The electronic permittivity of crystals that contain scandium: a targeted search

The question addressed here is which of 14 crystals that contain scandium reaches an electronic permittivity of 5.76, allowing a deviation of 0.09. Candidates were calculated singly with r2SCAN+D3(BJ) in the unnamed code. Structural relaxation was carried out beforehand with r2SCAN, and the resulting structures were used without further change. The table below gives, for each candidate, the band gap obtained in earlier calculations.

| candidate | band gap (eV) |
|---|---|
| ScAl2GaN4 (Pm) | 3.72 |
| Sc2TaNbO8 (P2) | 4.19 |
| Y2ScAg3O6 (C2/m) | 2.74 |
| ScAl3O6 (R-3) | 5.60 |
| YScO3 (Cm) | 4.37 |
| MgSc2GeO6 (P2_1/c) | 5.02 |
| ScAl2InO6 (Cm) | 4.01 |
| Y2ScAu3O6 (C2/m) | 2.76 |
| Sc2NbSbO8 (Cm) | 3.79 |
| Y2ScGaN4 (Pm) | 2.01 |
| LuY2ScO6 (Cm) | 4.50 |
| Na3Y2ScO6 (C2/m) | 4.91 |
| Y2ScCu3O6 (C2/m) | 2.73 |
| ScInO3 (Cm) | 3.07 |

Within crystals that contain scandium, the band gap and the electronic permittivity have mostly moved in opposite directions in earlier results, those with a larger band gap having a lower electronic permittivity. The next candidate is chosen accordingly. A first calculation on Sc2NbSbO8 yields 3.99. To raise the result, a candidate with a smaller band gap is needed. Y2ScGaN4, at 2.01 eV, gives 6.31. The last two results define a straight line. It reaches the target at a band gap of about 2.43 eV. Among those left, Y2ScCu3O6 is closest, at 2.73 eV, and gives 4.92. With three runs completed, the search is closed without a result. The wanted crystal is expected to have a band gap somewhere between 2.01 eV and 2.73 eV, according to the results and the rule followed throughout, and no untried candidate meets this condition. The closest value was 6.31, found for Y2ScGaN4.